For Mo2SeS3 (R3m), the biaxial strain in the (0001) plane was sought at which the minimum direct gap equals 1.677 eV to within 0.020 eV, using VASP with PBE+D3(BJ). Runs can be carried out at -3, -2, -1 and 0 % and at no other settings.

The first setting tested was -1 %, giving 1.452 eV. Being below the target, this value calls for a second run to show which way to go. At 0 %, 1.329 eV was obtained.

From a straight line through the last two points, the target is expected at approximately -2.8 %, so the nearest available setting, -3 %, was used next, giving 1.668 eV. This lies within the tolerance, and the search was completed.